For Zn2HgSn (F-43m), the task is to tune the pressure until the change in volume per atom is -5.1 % to within 0.2 %. The calculations were done with PBE in SIESTA. We can only run at 1, 2, 3 and 4 GPa, which means the closest match among those is the best we can report.

Starting at 3 GPa, the result is -3.4 %. The value is above the target, but a single run doesn't show the direction. A second run at 2 GPa gives -2.1 %. A straight line through the last two runs hits the target at about 4.3 GPa. The nearest setting available is 4 GPa, which gives -5.1 %. That sits within the tolerance of the target, so no further runs are needed. Total: three runs.